The workflow calculates the effective electron mass of 13 crystals that contain tin, one at a time. It stops when a result lies within 0.02 mₑ of 0.11 mₑ. The calculations use GLLB-SC in GPAW. Structure relaxation was done in a separate step with rev-vdW-DF2. The following table lists the minimum direct gap of each candidate. These values come from earlier calculations.

```
candidate	structure	minimum direct gap (eV)
Sn2SeS	P2_1/m	1.301
GeSnBi4Te8	C2/m	0.810
ZnSnO2	Aem2	3.218
SiSnP2	R3m	1.870
PtSn3Se8	C2/m	1.266
Ge3SnSe4	Pm	1.395
MgGeSn2O4	Cm	3.605
ZnSnTe2	R3m	0.902
PtSn2SeS5	P3m1	1.858
SrSnS3	R3m	1.046
CdSnO2	Aem2	2.375
GeSnO2	Aem2	3.329
Sn2BiSb3Te8	Pm	0.419
```

Among crystals that contain tin, a larger minimum direct gap mostly goes with a larger effective electron mass. The search uses this to choose the next candidate. Candidate one is SiSnP2. It yields 0.35 mₑ. The value is too high. GeSnBi4Te8 is calculated next, because its minimum direct gap of 0.810 eV is smaller. The result is 0.14 mₑ. From the two latest results, a linear estimate puts the target at a minimum direct gap of 0.659 eV. The next candidate is Sn2BiSb3Te8, whose minimum direct gap is 0.419 eV. The calculation gives 0.12 mₑ. The target of 0.11 mₑ is met by this crystal. The search stops after three runs.